### Setting the transverse strain of WSi2 (I4/mmm) through the strain along [001] under uniaxial stress

Calculations with PET-OMat-S, carried out in UPET, are used to find the strain along [001] under uniaxial stress at which WSi2 (I4/mmm) has a transverse strain of −0.371 %, to within 0.040 %. At settings other than -2, -1, +1 and +2 %, no runs could be done.

Starting at −2 %, one obtains 0.428 %. The current result is too high, and a crystal that is stretched in one direction usually shrinks across it. This fixes the side on which the next setting is chosen. At +1 % the calculation gives −0.177 %. By a linear estimate based on the last two runs, the target lies at about +2.0 %. The next run is therefore at +2 %, with the result −0.371 %. Since this value satisfies the tolerance, the search terminates after three runs.